Which of 12 crystals that contain aluminium has a band gap of 2.3 eV, within 0.1 eV? To answer this, the band gap is calculated candidate by candidate at the HSE06@PBE level using GPAW 26.7.0. Structural relaxation was carried out beforehand at the PBE level. The mean atomic mass, already known for every candidate, is listed below.

| candidate | structure | mean atomic mass (u) |
|---|---|---|
| Al6GaInB4As12 | P1 | 53.70 |
| Al3InCd2O8 | R-3m | 39.18 |
| AlGa3P4 | R3m | 45.01 |
| AlGa3Se6 | Cm | 71.00 |
| LaY2AlO6 | Cm | 43.97 |
| LaAlO3 | P3m1 | 42.78 |
| AlGa7SbP7 | Cm | 53.35 |
| Al2O3 | Ia-3 | 20.39 |
| Al4Sb2AsP | Fmm2 | 57.17 |
| AlGa4P5 | Cm | 46.07 |
| AlB5P6 | Cm | 22.24 |
| ZnAl6SiN8 | Pm | 22.96 |

For crystals that contain aluminium, earlier data suggest that the band gap is mostly smaller where the mean atomic mass is higher, which is used to direct the search.

Al3InCd2O8 is calculated first and gives 3.3 eV. As this exceeds the target, a crystal with a higher mean atomic mass is chosen next: AlGa4P5, with 46.07 u, which gives 2.3 eV. The target is reproduced within the tolerance, and this crystal is accordingly selected.